## Searching crystals of space group I4_1/amd for a chosen refractive index

The task is to find which of 9 crystals of space group I4_1/amd comes to a refractive index of 1.97, allowing 0.03. The candidates are calculated with r2SCAN+D3(BJ) in the unnamed code, one at a time.

The minimum direct gap of each candidate is already known from earlier calculations and is listed in the table below.

| candidate | minimum direct gap (eV) |
|---|---|
| HfSiSe4 | 1.342 |
| TaBO4 | 4.110 |
| HfSiO4 | 6.409 |
| TiO2 | 2.876 |
| NbBO4 | 3.172 |
| ThGeO4 | 4.897 |
| HfSiS4 | 2.244 |
| BSbO4 | 2.541 |
| BaCu2O2 | 1.593 |

Earlier results for crystals of space group I4_1/amd show that those with a larger minimum direct gap mostly have a lower value of the refractive index. This was used to guide the choice of candidates.

The search starts with HfSiS4, which gives 2.75.

Since the result is above the target, a crystal with a larger minimum direct gap is chosen next. This is HfSiO4, whose minimum direct gap is 6.409 eV, and it gives 1.92.

The value is too low. The next choice is therefore TaBO4, which has a smaller minimum direct gap of 4.110 eV, and its result is 2.19.

The result lies above the target, so ThGeO4 is tried next, as its minimum direct gap is larger (4.897 eV). It gives 1.93.

At this point the search has to end. The results so far, read together with the rule we followed, point to a minimum direct gap somewhere between 4.110 eV and 4.897 eV, but there is no candidate left to try in that interval. Of the four runs, the one for ThGeO4 came nearest, giving 1.93.